### A wanted electron affinity among films with (100) faces that contain oxygen: search notes

Among 9 films with (100) faces that contain oxygen, I want the one whose electron affinity comes to 4.745 eV within 0.100 eV. The electron affinity is calculated with r2SCAN in VASP 6.6.1, candidate by candidate. Before these calculations I had relaxed all crystal structures with PBE.

From earlier calculations I already have the band gap of each candidate:

| candidate | crystal structure | film | band gap (eV) |
|---|---|---|---|
| NbGaO4(100) | Cmmm | 13.1 Å | 1.418 |
| TiSiO4(100) | Pmn2_1 | 8.5 Å | 2.549 |
| ZrTiO4(100) | I-4m2 | 7.8 Å | 3.322 |
| HfSnO4(100) | P-42_1m | 9.7 Å | 2.869 |
| Sr2MgWO6(100) | I4/m | 11.3 Å | 2.317 |
| MgPbO2(100) | P4/nmm | 9.6 Å | 1.798 |
| Zr3Se2O4(100) | – | 7 Å, Se at the surface | 0.473 |
| RbAlO2(100) | Pna2_1 | 8.5 Å | 2.930 |
| GeSnO4(100) | Cmmm | 16.3 Å | 0.921 |

Among films with (100) faces that contain oxygen, a larger band gap has mostly gone with a smaller electron affinity in earlier results, so I let the band gap guide my choice. For MgPbO2(100), the first candidate, the electron affinity is 3.341 eV. The result is too low. Next is GeSnO4(100), with a band gap of 0.921 eV, which is smaller. It gives 7.292 eV. Linear estimate: a band gap of about 1.486 eV. Among the remaining crystals NbGaO4(100) comes closest at 1.418 eV. It gives 6.194 eV. Stopping the search. The rule I followed, together with the results so far, points to a band gap between 1.418 eV and 1.798 eV for the crystal I am after. I have no untried candidate in that window. Of everything I computed, MgPbO2(100) came closest, at 3.341 eV.